# Adjusting pressure in ZrHf2N2 (R3m) until the refractive index at 589 nm matches the target

Target for ZrHf2N2 (R3m): a refractive index at 589 nm of 2.687, within 0.004. I change the pressure and calculate each setting with PBEsol in VASP 6.6.1. I can only run the calculations at 0, 2.5, 5 and 10 GPa.

First setting tried: 0 GPa. Result: 2.665. My starting point was already at the end of the range, and the result there was too low. That leaves only one direction to go, so the next run was 2.5 GPa, which gave 2.687. Good enough: the result is within tolerance, and I made two runs in total.